The task is to locate the biaxial strain in the (0001) plane for which the mean nearest-neighbour distance of Al2Co2Cu (R-3m) equals 2.4827 Å, with a tolerance of 0.0004 Å. All runs use PBE in Quantum ESPRESSO. Calculations are available only at -3.6, -2.4, -1.2 and 0 %, so the question can be answered only for these settings.

Starting at 0 %, the calculation returns 2.4741 Å. Because the opening run at the extreme end of the range already produced a value below the target, the search could move in one direction only. At -2.4 % the result was 2.4790 Å. From a straight line through the latest two points, the target is expected at about -4.2 %. The next run therefore uses -3.6 %, the closest available setting, and yields 2.4825 Å. In total three runs were needed, as this result falls within the tolerance.